Strain along [0001] under uniaxial stress required for a given band gap in GaAlAs2 (P3m1)

Calculations with PBEsol in GPAW locate the strain along [0001] under uniaxial stress that brings the band gap of GaAlAs2 (P3m1) to 0.546 eV, within 0.008 eV. Values exist only at 0, +1.2, +2.4 and +3.6 %, with no intermediate settings.

The search starts at 0 %, with 0.706 eV. With the first run at the end of the range already too high, the remaining candidates lie on one side. Of these, +1.2 % comes next and gives 0.681 eV.

A further step, to +3.6 %, yields 0.543 eV. The result matches the target of 0.546 eV within the tolerance, so the search ends after three runs. Interpolation between the runs places the exact value of 0.546 eV at about +3.55 %.